Using PBEsol in ABINIT, I searched for the biaxial strain in the (0001) plane at which SiO2 (P3_121) has a minimum direct gap of 6.085 eV, with a tolerance of 0.004 eV. For this part of the report, the only settings that could be modelled were -3, -2, -1 and 0 %.

I started at 0 %, which gives 6.051 eV. The first run used the setting at one end of the available range, and the value it gave was too low. This meant that only the settings on one side of it were left to try, so the next run used -2 %, which gave 6.122 eV. A straight line through the last two runs reaches the target at about -1.0 %. The nearest available setting is -1 %, which gives 6.084 eV. As this falls within the tolerance, no further runs were needed.